Calculations with SevenNet-0+D3(BJ) in SevenNet 0.13.0 are carried out at several settings of biaxial strain in the (010) plane in order to determine where the density of AlIn6As6P (Cm) reaches 5.20 g/cm³, within 0.01 g/cm³. Runs can be carried out at -1, 0, +1 and +2 % only.

The search begins at −1 %, where the result is 5.31 g/cm³.

The present value is too high. As stretching a crystal usually lowers its density, the appropriate next setting is 0 %. The calculation at this setting gives 5.25 g/cm³.

The straight line through the two latest results crosses the target at about +0.8 %. Accordingly, the next run is made at +1 %, the closest available setting. It gives 5.20 g/cm³.

As this lies within the tolerance, the search terminates here.

The runs described above are listed below in the order in which they were performed.

```
strain (%)  density (g/cm³)
−1                     5.31
0                      5.25
1                      5.20
```